Matching a required shear modulus within a set of crystals of three elements

Here the search runs over 13 crystals of three elements. The aim is a shear modulus of 32 GPa, within 3 GPa, and each candidate is calculated separately with PET-OMat-S in UPET. Previous calculations provide the mean nearest-neighbour distance for all candidates. They are shown in the table that follows.

```
candidate	mean nearest-neighbour distance (Å)
LaGdAu4 (F-43m)	3.030
Pt2WMo5 (P-4m2)	2.570
TiCrSe2 (P-3m1)	2.609
VNi3Si8 (Cmmm)	2.363
MnCuPd2 (Pmmm)	2.658
TiCrN (Cmmm)	1.978
Cd2TeSe (P-4m2)	2.749
Hg4TeS3 (P-43m)	2.652
Mn3Fe3Ge2 (Pmmn)	2.458
Mg2ZnPd (P4/mmm)	2.782
KNaGe7 (P3m1)	2.823
Ge3SnS4 (Cmmm)	2.737
In5Bi2Sb3 (R3m)	2.897
```

In earlier results for crystals of three elements, the crystals whose mean nearest-neighbour distance is larger mostly have a shear modulus that is lower. This trend guides the choice.

1. The first candidate is Mn3Fe3Ge2, whose shear modulus comes out as 88 GPa.
2. To bring the value down, we move to a larger mean nearest-neighbour distance and take LaGdAu4, at 3.030 Å. The calculation gives 9 GPa.
3. A linear estimate from the last two results places the target near a mean nearest-neighbour distance of 2.863 Å. The closest candidate left is In5Bi2Sb3, with 2.897 Å. It yields 13 GPa.
4. Since the value is too low, the next candidate is Cd2TeSe, with a smaller mean nearest-neighbour distance of 2.749 Å. Its result is 14 GPa.
5. The value falls short, so we pick Pt2WMo5, whose mean nearest-neighbour distance is smaller at 2.570 Å. It yields 77 GPa.
6. The two latest results, taken on a straight line, point to a mean nearest-neighbour distance of roughly 2.698 Å. We choose Ge3SnS4, whose mean nearest-neighbour distance of 2.737 Å is the nearest remaining, and obtain 33 GPa.

Since the result is within the tolerance, the search has found its crystal.